## Matching a set surface energy within a group of films that contain magnesium

The task is to find a crystal among 9 films that contain magnesium whose surface energy is 0.261 J/m². A deviation of 0.030 J/m² is allowed. We calculate one candidate after another with SevenNet-0 in SevenNet.

The table below lists the mean nearest-neighbour distance of each candidate from earlier calculations.

```
candidate	crystal structure	film	mean nearest-neighbour distance (Å)
MgTi2O5(001)	Cmcm	15.2 Å	1.869
MgPdO2(10-10)	R-3m	3.5 Å	1.997
Mg2CuAgAs2(001)	P-4m2	13.3 Å	2.739
Mg2Sn(110)	antifluorite	4.8 Å	2.930
MgPb(100)	Pmma	16.0 Å	3.222
MgZn3O4(11-20)	R3m	8.1 Å	1.944
MgZn2O3(010)	Imm2	4.8 Å	1.910
Mg2ZnO3(001)	Immm	18.1 Å	2.090
MgCuO2(100)	Pmn2_1	5.0 Å	1.894
```

Earlier results for films that contain magnesium show a trend. Those with a larger mean nearest-neighbour distance mostly have a lower surface energy. We use this to choose the next candidate.

The first calculation is for Mg2Sn(110). It gives 0.580 J/m².

The result is above the target. The next candidate should have a larger mean nearest-neighbour distance. We take MgPb(100), whose mean nearest-neighbour distance is 3.222 Å. It gives 0.263 J/m².

This is the crystal we were looking for. The search stops here.